We look among 8 crystals of four elements for one whose Young's modulus is 241 GPa, to within 9 GPa. Each candidate is calculated separately with PET-MAD-S 1.6 in UPET.

Here is the mean nearest-neighbour distance of each candidate, known from earlier calculations:

\begin{tabular}{lr}
\hline
candidate & mean nearest-neighbour distance (Å) \\
\hline
ZrWN2O2 (Pc) & 1.9540 \\
InCuPdBi (P3m1) & 2.6737 \\
Ti3Al2WC2 (P3m1) & 2.2813 \\
GaCuTeSe (P3m1) & 2.4476 \\
TaNbAsP (Pc) & 2.5614 \\
Al2GaBN4 (Fmm2) & 1.7407 \\
Zn3Cd3Te5Se (P3m1) & 2.6756 \\
GaIn2AsP2 (P-3m1) & 2.6863 \\
\hline
\end{tabular}

Earlier results for crystals of four elements show that those with a larger mean nearest-neighbour distance mostly have a lower Young's modulus. That guides the choice here.

We start with Al2GaBN4, which gives 316 GPa. Too high. So next a crystal with a larger mean nearest-neighbour distance: ZrWN2O2, whose mean nearest-neighbour distance is 1.9540 Å. It gives 241 GPa. This is the crystal that was sought, with a value matching 241 GPa.